To find the share of Cu replaced by Pd that brings the density of states near the Fermi level of CoNiCu2 (Pmm2) to 0.983 states/eV per atom (within 0.020 states/eV per atom), I ran a series of PBEsol calculations with SIESTA 5.4.2. The crystal structures were relaxed beforehand with PBE, not with the method used for these values. The settings available are 0, 25, 50, 75 and 100 %. No other values can be run.

At 100 % the result is 1.301 states/eV per atom. Too high on the first try, and that try was already at one end of the range. So the remaining candidates all lie on one side, and the next run uses 50 %, giving 1.072 states/eV per atom. Drawing a straight line through the last two points puts the target near 31 %. The closest setting I can use is 25 %, and it gives 1.020 states/eV per atom. A linear estimate from the last two runs says about 7 %. So the next run is at 0 %, the nearest available, giving 0.935 states/eV per atom. Between 0 % and 25 % the result passes through 0.983 states/eV per atom, yet both land outside the tolerance. There is no setting in between to try. Of the two, 25 % comes closer, giving 1.020 states/eV per atom. Interpolating linearly, the target would be reached at roughly 14 %.